The aim is to find, among 14 crystals that contain magnesium, one with a minimum direct gap of 1.095 eV to within 0.100 eV. Candidates are calculated one after another using SCAN in VASP. The crystal structures were relaxed beforehand with PBEsol. Known values of the mean atomic mass for all candidates appear in the table below.

```
candidate           mean atomic mass (u)
Mg4Ta2O9 (P-3)                      40.2
MgGeAs2 (Pna2_1)                    61.7
Mg2ZnO3 (P-3m1)                     27.0
Mg2SiSnN4 (I-4)                     31.4
Mg2TiO4 (P-3m1)                     22.9
Mg2SnO4 (P-3m1)                     33.0
MgZnAl4Te8 (F-43m)                  87.0
Mg7Se2S5 (I-4m2)                    34.9
Mg2TiGeO6 (R3)                      26.5
Mg2SiSnSb4 (I-4)                    85.3
MgTa2O6 (P4_2/mnm)                  53.6
MgPbTeSe (R3m)                     109.5
MgZn3O4 (Cm)                        35.6
Mg4ZnO5 (C2/m)                      24.3
```

Among crystals that contain magnesium, a higher mean atomic mass has mostly gone with a smaller minimum direct gap in earlier results. The choice of candidate follows this.

First in line is Mg2SiSnN4. Its calculated minimum direct gap is 2.873 eV. Because the last result is too high, MgGeAs2 is chosen next for its higher mean atomic mass, 61.7 u. It yields 1.155 eV. With this value inside the tolerance, the search is complete after two runs.